The strain along [0001] under uniaxial stress at which the band gap of GaInP2 (P3m1) reaches 0.477 eV, within 0.010 eV, was determined by calculations with WC in FLEUR. Before these calculations, the structures were relaxed with PBEsol. No runs can be made at settings other than 0, +1.2, +2.4 and +3.6 %.

A first run was made at 0 % and gave 0.584 eV. Since the first run already used an extreme setting and its value came out too high, the search could only continue in one direction. The next run was made at +1.2 %, which gave 0.543 eV. A linear estimate from the last two runs puts the target at about +3.1 %, so the nearest setting available, +3.6 %, was used next. It gave 0.377 eV. A straight line through the last two results gives about +2.2 % for the target. The nearest available setting is +2.4 %, which gave 0.472 eV. The tolerance is met by this value, so the search was concluded.

All runs described above are listed below in the order in which they were made.

| strain (%) | band gap (eV) |
|---|---|
| 0 | 0.584 |
| 1.2 | 0.543 |
| 3.6 | 0.377 |
| 2.4 | 0.472 |